**Worked example: the biaxial strain in the (001) plane at which Ta3Nb4N7 (I4/mmm) reaches a given mean nearest-neighbour distance**

Here the biaxial strain in the (001) plane is varied until the mean nearest-neighbour distance of Ta3Nb4N7 (I4/mmm) lies within 0.002 Å of 2.166 Å. Every run uses MACE-MPA-0 and the program MACE 0.3.16. The settings at which a run can be made are -3, -2, -1 and 0 %, and none besides.

Starting at 0 %, the result is 2.196 Å. It is known that stretching a crystal usually moves its atoms apart. With the present result too high, that points us towards -1 %, and the calculation there gives 2.181 Å. The straight line through the last pair of points crosses the target at about -2.0 %, so the next run is at -2 %, the nearest setting. It yields 2.166 Å. This is within the tolerance, so the search stops here.

The table that follows lists each run in turn, in the order in which it was made.

```
strain (%)  mean nearest-neighbour distance (Å)
0                                         2.196
-1                                        2.181
-2                                        2.166
```